Among 16 crystals of space group Cmmm, a crystal with a shear modulus of 49.10 GPa (tolerance 5.00 GPa) is sought. Each candidate is calculated separately with MACE-MPA-0 in MACE.

Earlier calculations give the following values of volume per atom for the candidates.

```
candidate	volume per atom (Å³)
CaZnO2	15.694
CoW7	15.539
Zr2Sn3O10	12.941
TaAlCo	14.271
CaZr2PbO6	14.171
ZrHf2NbO8	12.801
AgRu3	14.567
CoNi2Cu	11.152
Ti2TaCrC4	9.897
TaAlCu	14.958
MnFeNi6	11.297
Ba3Ni	50.093
La2AlGa3Ni2	20.046
BaPt3O6	13.383
TiGeO4	10.212
HfSi2SnO8	10.170
```

Among crystals of space group Cmmm, a larger volume per atom has mostly gone with a lower shear modulus in earlier results. The next candidate is chosen on this basis.

1. Starting with Zr2Sn3O10, the calculation yields a shear modulus of 84.28 GPa.
2. Above target. Selecting a larger volume per atom: La2AlGa3Ni2, volume per atom 20.046 Å³, result 40.77 GPa.
3. Linear estimate: target at volume per atom ≈ 18.686 Å³. Nearest remaining candidate: CaZnO2, volume per atom 15.694 Å³. Result: 15.31 GPa.
4. Contrary to the guiding assumption, CaZnO2 gives a value further from the target. Volume per atom alone does not account for the result. Further candidates are calculated. To raise the result, BaPt3O6 is chosen, whose volume per atom is smaller (13.383 Å³). Its value is 50.18 GPa.

BaPt3O6 meets the target with 50.18 GPa. The search required four runs.